This search varies the share of W replaced by Nb for Ta3W5 (Pmmm). The target density is 15.513 g/cm³, within 0.500 g/cm³. Each run is a calculation with r2SCAN in VASP 6.6.1. The available settings are 0, 20, 60, 80 and 100 %. No other setting can be run.

The search starts at 100 %. The result is 11.598 g/cm³. Run 1 was at an end of the available range. The value was too low. The search continues on the one remaining side. Setting 60 % gives 14.188 g/cm³.

The last step went the right way, but not far enough. The next run is at 0 %. It gives 18.277 g/cm³. Since the target lies between the results at 0 % and 60 %, the next run is at 20 %. It gives 16.865 g/cm³. No setting meets the tolerance. The neighbouring settings 20 % and 60 % give results on either side of 15.513 g/cm³. Neither is close enough. The closest is 60 %, with 14.188 g/cm³. A straight line between the two results reaches 15.513 g/cm³ at about 40 %.

Below is the full list of runs, in the order they were carried out.

```
share replaced (%),density (g/cm³)
100,11.598
60,14.188
0,18.277
20,16.865
```